**The share of S replaced by Te at which MoSeS (single layer) reaches a given mean nearest-neighbour distance**

The question here is what share of S replaced by Te brings the mean nearest-neighbour distance of MoSeS (single layer) to 2.540 Å, within 0.008 Å. Runs with r2SCAN in VASP 6.6.1 are used to find it. The data set contains runs for 0, 25, 50, 75 and 100 %, and for no other settings.

The first run, at 0 %, gives 2.445 Å. The search started at one end of the available settings. That first value is too low, so the remaining candidates all lie on one side, and 25 % comes next. Its result is 2.471 Å. Following a straight line through the two most recent runs, the target would be met at roughly 91 %. At 100 %, the nearest setting, the result is 2.596 Å. A linear estimate from the last two runs gives about 66 %. The next run is therefore at 75 %, the nearest available setting, and the result is 2.539 Å. This meets the target of 2.540 Å within the tolerance. The search took four runs in total.